### Searching among crystals of three elements for a crystal with a chosen formation energy

Calculations at the SevenNet-0 level in SevenNet 0.13.0 are used here to find, one by one, which of 15 crystals of three elements has a formation energy of -1.4257 eV/atom, within 0.0600 eV/atom. Earlier calculations already provide mean nearest-neighbour distance for all candidates, summarised in this table.

```json
[
  {"candidate": "VCr2Sn", "structure": "Heusler", "mean nearest-neighbour distance (Å)": 2.64},
  {"candidate": "Pb6TeSe5", "structure": "P3m1", "mean nearest-neighbour distance (Å)": 3.02},
  {"candidate": "Nb3SbO10", "structure": "Cm", "mean nearest-neighbour distance (Å)": 1.92},
  {"candidate": "GaAgO2", "structure": "R-3m", "mean nearest-neighbour distance (Å)": 2.05},
  {"candidate": "Co2CuS4", "structure": "spinel", "mean nearest-neighbour distance (Å)": 2.26},
  {"candidate": "Al2CuAg", "structure": "Cm", "mean nearest-neighbour distance (Å)": 2.61},
  {"candidate": "Al2PN", "structure": "P3m1", "mean nearest-neighbour distance (Å)": 2.01},
  {"candidate": "Hf3Pd2Si3", "structure": "Cmcm", "mean nearest-neighbour distance (Å)": 2.53},
  {"candidate": "Sn6Te5Se", "structure": "C2/m", "mean nearest-neighbour distance (Å)": 3.11},
  {"candidate": "YFeSi", "structure": "P4/nmm", "mean nearest-neighbour distance (Å)": 2.52},
  {"candidate": "MgNi2Sn", "structure": "Heusler", "mean nearest-neighbour distance (Å)": 2.67},
  {"candidate": "GeSnO4", "structure": "P-6m2", "mean nearest-neighbour distance (Å)": 1.78},
  {"candidate": "Ti2AlCu", "structure": "P3m1", "mean nearest-neighbour distance (Å)": 2.73},
  {"candidate": "VMn2Sn", "structure": "Heusler", "mean nearest-neighbour distance (Å)": 2.61},
  {"candidate": "Sc5InN6", "structure": "C2/m", "mean nearest-neighbour distance (Å)": 2.25}
]
```

For crystals of three elements, earlier results indicate that formation energy is mostly higher where mean nearest-neighbour distance is larger. The search uses this to pick candidates.

The search begins with Co2CuS4, which gives -0.4293 eV/atom.

Too high. Next is GeSnO4, whose mean nearest-neighbour distance of 1.78 Å is smaller, with a result of -1.4052 eV/atom.

The search is complete after two runs, since this crystal meets the target.